We want to find the biaxial strain in the (001) plane at which BaSrTi2O6 (Cm) has a band gap of 2.5 eV, give or take 0.1 eV. To find it, we run PW91 in Quantum ESPRESSO 7.5. Before these calculations, the crystal structures had already been relaxed with PBEsol. We can only run the calculation at a fixed set of settings, namely 0, +1.5, +3 and +4.5 %.

We start at 0 % and get 2.1 eV. So the opening run was at the edge of the range, and it gave too low a value. There is no room to go further out, which means every remaining candidate is on one side. We take +3 % next and get 2.3 eV.

That step went the right way, but not far enough, so we go further, to +4.5 %. It gives 2.5 eV. This result is within the tolerance, which ends the search.

For reference, here is every run in the order it was made.

<table>
<tr><th>strain (%)</th><th>band gap (eV)</th></tr>
<tr><td>0</td><td>2.1</td></tr>
<tr><td>3</td><td>2.3</td></tr>
<tr><td>4.5</td><td>2.5</td></tr>
</table>